### Finding a crystal with a given effective electron mass among crystals of three elements

We have 11 crystals of three elements and want the one with an effective electron mass of 0.166 mₑ, allowing 0.030 mₑ. The effective electron mass is calculated with PBE+D3(BJ) in GPAW 26.7.0 for one candidate at a time.

The following table shows the minimum direct gap for all candidates, known from earlier calculations.

| candidate | structure | minimum direct gap (eV) |
|---|---|---|
| Zn2HgTe3 | P6_3mc | 0.3 |
| WMo3S8 | P-6m2 | 1.6 |
| CdHgI4 | P-4m2 | 1.5 |
| CdPb2I6 | P3m1 | 2.1 |
| B4PN3 | R-3m | 2.7 |
| ZrAsBr | P3m1 | 1.6 |
| Sn5Se2S8 | P3m1 | 1.1 |
| Ir2Br5Cl | Amm2 | 1.2 |
| CdPbI4 | P2/m | 2.5 |
| MgSnO2 | P4mm | 1.9 |
| LaAlTe3 | P3m1 | 0.5 |

Earlier results tell us something useful here: among crystals of three elements, the effective electron mass is mostly larger when the minimum direct gap is larger. The choice of candidates follows this trend.

For CdHgI4, our first candidate, the calculation gives 0.230 mₑ. The value is too high, so we choose Sn5Se2S8, which has a smaller minimum direct gap of 1.1 eV. The calculation gives 0.379 mₑ. This goes against the rule of thumb: Sn5Se2S8 takes us further from the target. Clearly the minimum direct gap is not the only factor, and the search goes on. We need a lower result, which points to a smaller minimum direct gap. LaAlTe3, with 0.5 eV, gives 0.172 mₑ. That meets the target of 0.166 mₑ within the tolerance, so this is the crystal we wanted.